# Which of the crystals that contain silicon has the wanted maximum zone-centre phonon frequency without LO shift

Using PBEsol in GPAW, candidates among 8 crystals that contain silicon are calculated one by one until one has a maximum zone-centre phonon frequency without LO shift within 8.0 cm⁻¹ of 390.9 cm⁻¹. Known mean nearest-neighbour distances of the candidates, from earlier calculations, are listed below.

| candidate | structure | mean nearest-neighbour distance (Å) |
|---|---|---|
| Si5Ge | P3m1 | 2.361 |
| Si5Ge3 | Cm | 2.371 |
| NaSr2SiCl | P4mm | 2.957 |
| TiCrSi2 | Imm2 | 2.473 |
| SiSn2 | P3m1 | 2.629 |
| SiGe5 | I-4m2 | 2.436 |
| SiGe2Sn | I-42d | 2.468 |
| VRuSi | half-Heusler | 2.454 |

Guide for the choice: in earlier results for crystals that contain silicon, the maximum zone-centre phonon frequency without LO shift is mostly lower where the mean nearest-neighbour distance is larger.

Candidate one, VRuSi, has a maximum zone-centre phonon frequency without LO shift of 291.1 cm⁻¹. Since the value is too low, the search moves to a smaller mean nearest-neighbour distance. The choice is Si5Ge (2.361 Å), which gives 497.7 cm⁻¹. From the last two results, a linear estimate points to a mean nearest-neighbour distance of about 2.409 Å. Of the remaining crystals, SiGe5, at 2.436 Å, is nearest. It gives 392.6 cm⁻¹. The search therefore ends here, after three runs, with the crystal that reaches 390.9 cm⁻¹.